At which pressure does the volume per atom of GaAgRe2 (P4/mmm) come to 14.24 Å³, within a tolerance of 0.02 Å³? To answer this, a series of PBEsol calculations was run in Quantum ESPRESSO 7.5. Calculations are available only at 0, 2, 4 and 8 GPa, so the answer can be given only in terms of these settings.

The first setting tried is 0 GPa, which gives 14.71 Å³. The value obtained so far is too high, and since pressure lowers the volume per atom, the next run was placed at 4 GPa, which gave 14.47 Å³. A linear estimate based on the last two runs puts the target near 7.8 GPa. Since the closest setting available is 8 GPa, the run is made there, with a result of 14.25 Å³. Since this agrees with the target of 14.24 Å³ within the tolerance, no further runs are needed.